## Finding the pressure that gives Pb2TeS (P4/nmm) a chosen band gap

At what pressure does the band gap of Pb2TeS (P4/nmm) reach 0.43 eV, within 0.01 eV? Calculations with r2SCAN in VASP answer this. Each run must use one of the listed settings. These are 0, 1.5, 3 and 4.5 GPa.

Run one is at 0 GPa. It yields 0.55 eV.

Because the first run sat at the end of the range and came out too high, only one side can be searched. 3 GPa is tried next. It yields 0.41 eV.

The target lies between the results at 0 GPa and 3 GPa. So 1.5 GPa, between the two, comes next. It gives 0.46 eV.

Between 1.5 GPa and 3 GPa lies the target, 0.43 eV. These two settings are neighbours. Yet neither result is within the tolerance. The nearer one is 3 GPa, giving 0.41 eV. Drawing a straight line between them, the target is reached at about 2.4 GPa.